Determination of the biaxial strain in the (001) plane at which ZrHf3CN3 (Pmm2) attains a specified volume per atom

Calculations with PBE in CP2K 2026.2 are used to establish the biaxial strain in the (001) plane that gives ZrHf3CN3 (Pmm2) a volume per atom of 12.00 Å³, to within 0.02 Å³. Calculations are available only at the settings -3, -2, -1 and 0 %.

At -3 %, a value of 11.51 Å³ is obtained. A value that is too low has been obtained up to this point. Given that stretching a crystal usually gives it more volume, the next run is made at -2 %. The result is 11.67 Å³.

From a straight line through the two latest points, the target is expected at about +0.1 %. A run at 0 %, the nearest possible setting, gives 11.99 Å³. Agreement with the target within the tolerance is reached, and the search is closed, three runs having been made.